I ran PBE in VASP to find the pressure at which InAgMo2O8 (I-4) reaches a volume per atom of 11.48 Å³. The tolerance was 0.08 Å³. I can only run it at 0, 5, 10, 15 and 20 GPa.

At 20 GPa, the first result is 10.91 Å³. Right now the value is too low. Since pressure lowers the volume per atom, I moved to 10 GPa. The value there is 11.64 Å³. The results at 10 GPa and 20 GPa bracket the target. The next run was at 15 GPa, in between, and gives 11.24 Å³. No setting meets the tolerance. 10 GPa and 15 GPa are neighbours, and the target of 11.48 Å³ falls between their results. Both miss it by too much. The nearest is 10 GPa at 11.64 Å³. Interpolating linearly, the target would be reached near 12.0 GPa.